Find, with PBEsol in VASP, the shear strain between [0001] and [11-20] that gives CdSnTe2 (R-3m) a mean nearest-neighbour distance of 3.0126 Å within 0.0020 Å. The search is restricted to the settings 0, +1.12, +2.25 and +3.38 %.

The run at 0 % comes out at 3.0460 Å. With the extreme setting the value is too high, which leaves settings on one side only. +1.12 % comes next and gives 3.0298 Å.

Drawing a straight line through the last two results gives roughly +2.3 %. The closest setting, +2.25 %, yields 3.0136 Å. This lies within the tolerance. Done after three runs.